This part searches for a value of the share of Ge replaced by As that brings the density of states near the Fermi level of Si2Ge3Pb (Imm2) to 0.068 states/eV per atom. Results within 0.009 states/eV per atom count as a match. The method is r2SCAN, and the program is the unnamed code. The structures used here come from an earlier relaxation with PBEsol. We were limited to runs at 0, 3.7, 6.67 and 16.67 %.

At 6.67 %, the first run gives 0.144 states/eV per atom.
So far the value is too high. A single run cannot show the direction. The next run is at 0 %. It gives 0.065 states/eV per atom.
The result matches 0.068 states/eV per atom within the tolerance. So the search stops after two runs.
Between the runs, an interpolation puts exactly 0.068 states/eV per atom at about 0.25 %.